Target: a volume per atom of 10.87 Å³ for Fe7Co (Immm), within 0.01 Å³. Calculations with PBEsol in the unnamed plane-wave code search over biaxial strain in the (001) plane. Runs can be made at -0.5, 0, +0.5 and +1 % and at no other settings.

A first calculation at +0.5 % yields 11.00 Å³.

The value so far is too high. Since stretching a crystal usually gives it more volume, the next run uses −0.5 %, which gives 10.87 Å³.

This is within tolerance of the target, 10.87 Å³, and the search ends after two runs.